Among 13 crystals that contain cadmium, we search for one with a volume per atom of 14.3 Å³, within 0.7 Å³. Candidates are calculated one at a time with PBE in VASP. The mean atomic mass of each candidate is already known:

```json
[
  {"candidate": "Zr3CdC", "structure": "Pm-3m", "mean atomic mass (u)": 80},
  {"candidate": "BeCdO2", "structure": "P2_1", "mean atomic mass (u)": 38},
  {"candidate": "Cd3HgSe4", "structure": "P-4m2", "mean atomic mass (u)": 107},
  {"candidate": "CdCo2Se3", "structure": "P6/mmm", "mean atomic mass (u)": 78},
  {"candidate": "MgCdO", "structure": "P-6m2", "mean atomic mass (u)": 51},
  {"candidate": "BaCdCl4", "structure": "I-42m", "mean atomic mass (u)": 65},
  {"candidate": "Be2CdS", "structure": "P-6m2", "mean atomic mass (u)": 41},
  {"candidate": "Cd2S", "structure": "P4/mmm", "mean atomic mass (u)": 86},
  {"candidate": "MgCd5Se6", "structure": "P4/mmm", "mean atomic mass (u)": 88},
  {"candidate": "CdSnSe2", "structure": "P4/mmm", "mean atomic mass (u)": 97},
  {"candidate": "Cd5O2", "structure": "P1", "mean atomic mass (u)": 85},
  {"candidate": "Be3CdS2", "structure": "P6/mmm", "mean atomic mass (u)": 34},
  {"candidate": "Mg2CdO3", "structure": "Cmmm", "mean atomic mass (u)": 35}
]
```

In crystals that contain cadmium, earlier results link a higher mean atomic mass mostly to a larger volume per atom. This trend guides which candidate comes next.

The first candidate is Cd3HgSe4, with a volume per atom of 30.1 Å³. This is too high, so a crystal with a lower mean atomic mass is next: MgCdO, at 51 u. It gives 17.1 Å³. By a straight line through the two latest results, the target lies near a mean atomic mass of 39 u. BeCdO2, at 38 u, is nearest and gives 10.9 Å³. A linear estimate from the last two results gives a mean atomic mass of about 45 u. The closest remaining candidate, Be2CdS at 41 u, yields 14.5 Å³. This crystal satisfies the target within tolerance and is the one sought.